At which pressure does the density of AlGa3In2P6 (Cm) come to 4.515 g/cm³, within 0.020 g/cm³? The question is addressed by calculations with PET-OMAD-S, carried out in UPET. Calculations are available only at 0, 3, 6 and 9 GPa, so the question can be answered only for these settings.

At 9 GPa, the initial calculation yields 4.989 g/cm³. Given that pressure raises the density, and that the present value is too high, the setting 3 GPa follows. Its result is 4.686 g/cm³. A linear estimate based on the last two results gives about -0.4 GPa. At 0 GPa, the nearest available setting, the value is 4.511 g/cm³. The result is close enough to the target value of 4.515 g/cm³, so the search ends after three runs.